The question is which of 9 crystals that contain tellurium has a minimum direct gap of 2.5 eV, within 0.1 eV. The minimum direct gap is calculated with HSE06@PBE in GPAW 26.7.0, one candidate at a time. The geometries come from a prior relaxation with PBEsol.

Below is the mean atomic mass of each candidate, which is already known.

\begin{tabular}{lr}
\hline
candidate & mean atomic mass (u) \\
\hline
Cd4TeSeS2 (P-4m2) & 90 \\
Zn2TeSe (R3m) & 84 \\
LiTaTe2 (P6\_3/mmc) & 111 \\
Hg3PbTe2Se2 (Cm) & 153 \\
Mg3Te2S (P3m1) & 60 \\
Pb2TeS (P3m1) & 144 \\
Rb2YTe2F (Cmmm) & 89 \\
Cd3TeSeS (Cm) & 96 \\
Ba2SrTeO6 (R-3) & 59 \\
\hline
\end{tabular}

For crystals that contain tellurium, earlier results show a smaller minimum direct gap mostly in those with a higher mean atomic mass. The search follows this. The first candidate is Pb2TeS, with a minimum direct gap of 0.4 eV. The value is too low, so a lower mean atomic mass is needed. Cd3TeSeS, at 96 u, gives 1.3 eV. Since the value is too low, the next choice is Mg3Te2S, whose mean atomic mass is lower at 60 u. The result is 2.5 eV. So this crystal is the one that was wanted, and no further candidates need to be checked.